Calculations with PBE+D3 in CP2K are used to find the pressure that brings the lattice parameter c of AuSbSeS (R3m) to 23.163 Å within 0.030 Å. Calculations are available only at the following settings: 0, 1, 2, 3 and 4 GPa.

The search begins at 3 GPa, which gives 23.529 Å. The result lies above the target. To establish the direction, a second run is carried out at 1 GPa, which yields 23.274 Å. Using a linear estimate from the last two runs, the target lies at about 0.1 GPa. The nearest available setting, 0 GPa, gives 23.142 Å. This satisfies the tolerance, and the search is concluded.